**Finding the biaxial strain in the (001) plane that gives CsCdCl3 (cubic perovskite) a target volume per atom**

The question is at which biaxial strain in the (001) plane the volume per atom of CsCdCl3 (cubic perovskite) reaches 30.6 Å³, within 0.1 Å³. I answered it with PBE+D3 calculations in SIESTA. Keep in mind that I can only compute at 0, +1, +2 and +3 %.

At +3 % the first calculation gives 31.0 Å³. At this point the value is too high. Since stretching a crystal usually gives it more volume, I moved to +1 %, which gave 30.2 Å³. A straight line through the last two runs reaches the target at about +2.0 %. The nearest setting I can use is +2 %, which gives 30.6 Å³. That is within the tolerance, so I stopped there.

I've put every run from above into the table below, in chronological order.

| strain (%) | volume per atom (Å³) |
|---|---|
| 3 | 31.0 |
| 1 | 30.2 |
| 2 | 30.6 |